I tried to determine the pressure at which AlMoB (Cmcm) reaches a density of 6.592 g/cm³, allowing a deviation of 0.020 g/cm³. All runs were done with PBEsol in GPAW. The settings available to me were 0, 5, 10 and 15 GPa, and no others.

I started at 0 GPa and got 6.446 g/cm³.
Because pressure raises the density, and my value was too low, I tried 10 GPa next and obtained 6.720 g/cm³.
Using the last two runs for a linear estimate, I expected the target at roughly 5.3 GPa. At 5 GPa, the closest setting I had, the result was 6.588 g/cm³.
Since this lies within the tolerance, I took it as the final result and stopped.